**Target band gap: a search across crystals that contain sodium**

I looked for a crystal among 10 crystals that contain sodium with a band gap of 7.7 eV, within 0.1 eV, calculating the band gap for one candidate at a time with SCAN0 in VASP. I took the geometries from a prior relaxation with r2SCAN.

I used the already known mean atomic masses of the candidates, collected in the following table.

\begin{tabular}{lr}
\hline
candidate & mean atomic mass (u) \\
\hline
NaCl (rock salt) & 29 \\
Na4P3C4N (Fmm2) & 21 \\
Na2BrCl (P4/nmm) & 40 \\
NaInS2 (I-42d) & 50 \\
Na4PC4N3 (Fmm2) & 18 \\
NaCu2SbS4 (I-42m) & 50 \\
Na2GaInS4 (I-4) & 45 \\
NaInSe2 (I-42d) & 74 \\
NaInO2 (I-42d) & 42 \\
Na2PC2N (Pmm2) & 19 \\
\hline
\end{tabular}

I picked the next candidate using a trend seen in earlier results for crystals that contain sodium, where those with a higher mean atomic mass mostly have a smaller band gap.

The band gap of NaInSe2, the first candidate, is 3.2 eV.

Because this is too low, I picked NaCl next, with a lower mean atomic mass (29 u). The calculation yields 7.7 eV.

The search therefore ends here, with this crystal as the one sought.